This search concerns SrZr2PbO6 (Pmm2) and its mean nearest-neighbour distance. The target is 2.162 Å, with a tolerance of 0.001 Å. The setting to vary is the pressure, and the runs use PBE in VASP 6.6.1. The available settings are limited to 0, 2.5, 5 and 7.5 GPa.

A first calculation at 7.5 GPa yields 2.145 Å. At this point the value is too low. The relevant fact is that pressure usually brings the atoms closer together. This points to 5 GPa as the next setting. The run gives 2.152 Å.

A linear estimate from the last two runs puts the target near 1.4 GPa. The closest setting that can be used is 2.5 GPa. The run there gives 2.158 Å. A straight line through the last two runs reaches the target at about 0.8 GPa. The nearest available setting is 0 GPa. It gives 2.162 Å. This is within the tolerance of the target. The search stops here.